Using PBEsol in VASP, I search for the share of Na replaced by Li at which the refractive index of Na2O (antifluorite) equals 1.774, within 0.004. The settings at which I am able to carry out runs are 0, 25, 50, 87.5 and 100 %.

I start with a run at 87.5 % and obtain 1.724. This falls short of the target. To learn which way the value moves, I need a second run, and at 25 % I get 1.775. That is close enough to the target of 1.774, and I stop after two runs. To hit 1.774 exactly, interpolation between the runs points to about 26.2 %.